**Finding the strain along [001] under uniaxial stress that gives Ge5Sn (I-4m2) the volume per atom we want**

At which strain along [001] under uniaxial stress does Ge5Sn (I-4m2) reach a volume per atom of 25.509 Å³, within 0.008 Å³? We answer that by running GFN1-xTB calculations in tblite. We can only run it at -0.75, 0, +0.75 and +1.5 %, so those are the settings to pick from.

We start at -0.75 % and get 25.455 Å³. We know that stretching a crystal usually gives it more volume. With the current value too low, the sensible next step is +0.75 %, and that gives 25.566 Å³. The linear estimate from the last two runs puts the target at about -0.02 %. At 0 %, the nearest option, we get 25.512 Å³. That's within the tolerance of the target, so we can stop here.